This search looked for the pressure at which Na2La2SbCl5 (I4/mmm) had a change in volume per atom of −7.69 %, within 0.90 %. All runs used SevenNet-l3i5+D3(BJ) in SevenNet 0.13.0. Runs could be carried out only at 2, 4, 6 and 8 GPa.

A first run was made at 6 GPa. It gave −14.85 %. This came out too low, but one run alone did not show the direction, so a second run followed at 2 GPa, giving −5.95 %. Because the runs at 2 GPa and 6 GPa lay on either side of the target, the calculation was repeated at 4 GPa, between them, giving −10.65 %. No setting met the requirement. The neighbouring settings 2 GPa and 4 GPa gave results on either side of −7.69 %, and both were outside the tolerance. 2 GPa came closest, at −5.95 %, and linear interpolation placed the target at roughly 2.7 GPa.